Screening films with (10-10) faces that contain palladium for one particular surface energy

Which of 9 films with (10-10) faces that contain palladium has a surface energy of 1.611 J/m², within 0.060 J/m²? The surface energy is calculated with PBEsol in Quantum ESPRESSO, one candidate at a time.

Previous work has computed the mean nearest-neighbour distance for each candidate. The table collects these values.

```
candidate,crystal structure,film,mean nearest-neighbour distance (Å)
Pd2Si(10-10),P-62m,11.2 Å,2.41
PdSe(10-10),NiAs type,9.9 Å,2.58
PdTe(10-10),NiAs type,3.6 Å,2.70
CoPd(10-10),R-3m,3.8 Å,2.45
CrPdSb2(10-10),P-3m1,3.5 Å,2.65
MnPdTe2(10-10),P-3m1,10.7 Å,2.74
Pd(10-10),P6_3/mmc,9.5 Å,2.69
TiPdGe(10-10),P-62m,3.8 Å,2.54
NiPd(10-10),R-3m,6.1 Å,2.46
```

Earlier results for films with (10-10) faces that contain palladium show a pattern. Those with a larger mean nearest-neighbour distance mostly have a lower surface energy. That helps steer the search. The first candidate is CoPd(10-10). Its surface energy comes out at 2.114 J/m². The result is too high. The next pick is TiPdGe(10-10), with a larger mean nearest-neighbour distance of 2.54 Å. It returns 1.937 J/m². A linear estimate from the last two results points to a mean nearest-neighbour distance near 2.71 Å. The closest remaining candidate is PdTe(10-10), with 2.70 Å. Its result is 0.494 J/m². Drawing a straight line through the last two results suggests a mean nearest-neighbour distance of about 2.58 Å. Next is PdSe(10-10), which comes nearest with 2.58 Å. It returns 0.608 J/m². The search ends here without a match. Judging by the results so far and the rule that guided the search, the wanted crystal should have a mean nearest-neighbour distance between 2.54 Å and 2.58 Å. None of the untried candidates falls in that range. The closest result came from TiPdGe(10-10), with 1.937 J/m².